The question here is what biaxial strain in the (001) plane brings the strain normal to the plane of MgTi11Si8 (P4/m) to 1.181 %, to within 0.100 %. Calculations with PET-MAD-S 1.6 in UPET answer it. The runs are limited to the following settings: -1.6, -0.8, +0.8 and +1.6 %.

Starting at +1.6 % gives -1.310 %. A crystal that is stretched in a plane usually gets thinner across it. Given that the value is too low, -0.8 % is the sensible next setting, and it gives 0.620 %. A straight line through the last two runs reaches the target at about -1.50 %. The nearest available setting is -1.6 %, which gives 1.227 %. That meets the target of 1.181 % within the tolerance. The search is finished.

Here are all the runs described above, in the order they were made.

```
strain (%)	normal strain (%)
1.6	-1.310
-0.8	0.620
-1.6	1.227
```